Among 13 films that contain boron, I searched for one whose ionisation energy is 5.302 eV to within 0.090 eV. Each candidate was calculated separately with HSE06@PBE in GPAW 26.7.0. I took the structures from an earlier relaxation at the PBEsol level.

Earlier calculations provide the band gap for all candidates. I list them here.

```
candidate,crystal structure,film,band gap (eV)
B2SbAs(11-20),R3m,8.9 Å,0.95
B10As2P3N5(11-20),–,"7 Å, As at the surface",1.12
BC2N(110),P222_1,5.1 Å,2.48
BAsO4(100),I-4,9.0 Å,5.00
InBAsP(100),Pmn2_1,5.5 Å,0.88
BN(10-10),wurtzite,8.8 Å,5.22
LiBeBO3(010),P-1,11.9 Å,6.31
Al2BAs3(11-20),P3m1,3.8 Å,2.26
Ga4BN5(10-10),–,"14 Å, B at the surface",3.19
AlB3N4(11-20),P3m1,5.4 Å,3.75
AlBBiAs(11-20),R3m,3.9 Å,1.73
B10Sb2P3N5(11-20),–,"7 Å, Sb at the surface",1.23
BAs(110),zinc blende,10.1 Å,1.15
```

Earlier results for films that contain boron show that those with a larger band gap mostly have a higher ionisation energy. I use this to guide the choice.

I began with B10Sb2P3N5(11-20), whose ionisation energy I calculated as 4.800 eV. The result is below the target. Next came AlBBiAs(11-20), with a larger band gap of 1.73 eV, which gave 5.260 eV. That matches the target of 5.302 eV within the tolerance, so this is the crystal I was after.